Search over biaxial strain in the (0001) plane for a target density in HgCdSe2 (P3m1)

At which biaxial strain in the (0001) plane does the density of HgCdSe2 (P3m1) come to 6.74 g/cm³, within 0.01 g/cm³? The question was answered with r2SCAN calculations carried out in VASP 6.6.1. Runs are available at -1, -0.5, 0, +0.5 and +1 % and at no other settings, which means the setting in question can only be one of these.

The first run, at 0 %, gives 6.67 g/cm³. It is known that stretching a crystal usually lowers its density. With the current value too low, this pointed the search toward -0.5 %, and the run there gave 6.70 g/cm³. A linear estimate from the last two results places the target near -1.17 %. The closest setting available is -1 %, where the value is 6.74 g/cm³. This lies within the tolerance, so the search ends here after three runs.

The table below lists every run described above, in the order in which it was carried out.

```
strain (%)  density (g/cm³)
0                      6.67
-0.5                   6.70
-1                     6.74
```